Among 12 films with (11-20) faces, the aim is to find a crystal with a surface energy of 1.135 J/m², within 0.070 J/m². Each candidate is calculated in turn, using r2SCAN in VASP 6.6.1.

For each candidate, the mean nearest-neighbour distance is known from previous calculations. The values are as follows.

```
candidate         crystal structure    film  mean nearest-neighbour distance (Å)
Al2InP3(11-20)                 P3m1   6.0 Å                                2.364
CaCN2(11-20)                   R-3m   7.4 Å                                1.514
Sc3AlN4(11-20)                 R-3m   6.2 Å                                2.000
WMoN2(11-20)                  P-6m2   8.5 Å                                2.114
MgZnO2(11-20)                   R3m   4.9 Å                                1.887
AlIn2P2N(11-20)                P3m1   7.7 Å                                2.228
ScInO3(11-20)                   R3m   3.4 Å                                2.022
ZnCdTeSe(11-20)                 R3m   6.5 Å                                2.509
GaInP2(11-20)                  P3m1  10.0 Å                                2.388
Cd2HgTeS2(11-20)               P3m1   8.6 Å                                2.554
Cd2PCl(11-20)                  P3m1   6.4 Å                                2.496
AlGeP(11-20)                   P3m1   7.8 Å                                2.350
```

The choice is guided by earlier results for films with (11-20) faces, where the surface energy is mostly lower when the mean nearest-neighbour distance is larger.

For ZnCdTeSe(11-20), the first crystal calculated, the surface energy is 0.358 J/m².

Since the result lies below the target, a crystal with a smaller mean nearest-neighbour distance is taken next: WMoN2(11-20), at 2.114 Å, which gives 1.944 J/m².

Following a straight line through the previous two results, the target should lie at a mean nearest-neighbour distance near 2.315 Å. Of the crystals not yet calculated, AlGeP(11-20) (2.350 Å) is closest, giving 1.070 J/m².

With this value the crystal meets the requirement, and no further candidates need to be calculated.